# Reaching a set mean nearest-neighbour distance in LaOF (P4/nmm) by varying the strain along [110] under uniaxial stress

Goal: find the strain along [110] under uniaxial stress at which LaOF (P4/nmm) has a mean nearest-neighbour distance of 2.444 Å (±0.001 Å). All runs used PBEsol in VASP. Runs are only available at -3.6, -2.4, -1.2 and 0 %.

First run at 0 %, result 2.449 Å. Since stretching a crystal usually moves its atoms apart and the value so far is too high, -2.4 % is the next setting to try. It gives 2.439 Å. The last two runs, joined by a straight line, put the target near -1.2 %. The closest available, -1.2 %, gives 2.444 Å. Close enough to 2.444 Å, so that ends the search after three runs.